We seek the biaxial strain in the (11-20) plane at which the mean nearest-neighbour distance of YSc3In4N8 (P3m1) reaches 2.133 Å within 0.001 Å, using calculations with SevenNet-0 in SevenNet 0.13.0. The accessible settings are limited to -3, -2, -1 and 0 %.

The calculation at 0 % comes first and gives 2.148 Å. -1 % is chosen next because the value is too high and stretching a crystal usually moves its atoms apart. It gives 2.141 Å. A linear estimate from the last two runs puts the target at about -2.1 %. The nearest setting available is -2 %, which gives 2.135 Å. Continuing in the same direction to -3 % gives 2.130 Å, as the last step was not large enough. The search ends without a match: -3 % and -2 % are adjacent settings whose results bracket 2.133 Å, but both lie outside the tolerance. -2 % comes closest, at 2.135 Å, and a straight line between the two results meets the target near -2.4 %.